Which of 11 crystals of three elements has an effective electron mass of 0.37 mₑ, within 0.03 mₑ? We calculate the effective electron mass with rVV10 in VASP 6.6.1, one candidate after another. The crystal structures come from an earlier relaxation with PBEsol.

Earlier calculations give the band gap of each candidate, as the following table lists.

```
candidate          band gap (eV)
YNbO4 (P2/c)                3.49
NaBiS2 (I4_1/amd)           0.83
ScGa2N3 (Imm2)              2.38
Al2SbAs (P-4m2)             0.68
Zr3HfO8 (I-42m)             4.19
MgSc2O4 (spinel)            3.87
BaPbS2 (R-3m)               1.71
B2PN (I-42d)                2.51
MgSc2Se4 (spinel)           1.01
MgSc2S4 (spinel)            1.52
MgZnSe2 (P6_3mc)            1.46
```

The choice follows a trend from earlier results for crystals of three elements: where the band gap is larger, the effective electron mass is mostly larger as well.

We calculate ScGa2N3 first and obtain 0.30 mₑ.

To bring the result up, we take a crystal with a larger band gap, namely B2PN at 2.51 eV. Its result is 0.36 mₑ.

This crystal meets the target of 0.37 mₑ, and the search stops.